**Search for a target formation energy among crystals that contain gallium**

Out of 8 crystals that contain gallium, I wanted one whose formation energy came to −0.4564 eV/atom within 0.0100 eV/atom. I ran r2SCAN calculations in VASP, one candidate after another.

Values of mean nearest-neighbour distance for all candidates were available from earlier calculations, as follows:

```json
[
  {"candidate": "GaIr2Ge", "structure": "P2_1/c", "mean nearest-neighbour distance (Å)": 2.50},
  {"candidate": "Ga4SbAs3", "structure": "R3m", "mean nearest-neighbour distance (Å)": 2.47},
  {"candidate": "AlGa3In2Sb2As4", "structure": "C2", "mean nearest-neighbour distance (Å)": 2.54},
  {"candidate": "Al4GaP4N", "structure": "Imm2", "mean nearest-neighbour distance (Å)": 2.19},
  {"candidate": "Ga4Ag3", "structure": "Amm2", "mean nearest-neighbour distance (Å)": 2.74},
  {"candidate": "Al3Ga2As3P2", "structure": "R3m", "mean nearest-neighbour distance (Å)": 2.40},
  {"candidate": "AlGaIn2AsP3", "structure": "Amm2", "mean nearest-neighbour distance (Å)": 2.44},
  {"candidate": "GaIn5SbAs5", "structure": "Cm", "mean nearest-neighbour distance (Å)": 2.60}
]
```

I relied on a trend seen in earlier results for crystals that contain gallium: a larger mean nearest-neighbour distance mostly came with a higher formation energy.

1. The first candidate was Al3Ga2As3P2, and its formation energy came out as −0.5877 eV/atom.
2. The result was below the target, so the next candidate needed a larger mean nearest-neighbour distance. I chose Ga4SbAs3 (2.47 Å), which gave −0.3710 eV/atom.
3. A linear estimate from the previous two results put the target at a mean nearest-neighbour distance near 2.44 Å. Next was AlGaIn2AsP3, whose mean nearest-neighbour distance of 2.44 Å was the closest left, and it came out at −0.4621 eV/atom.

The result was within the tolerance, so the search among the crystals ended here after three runs.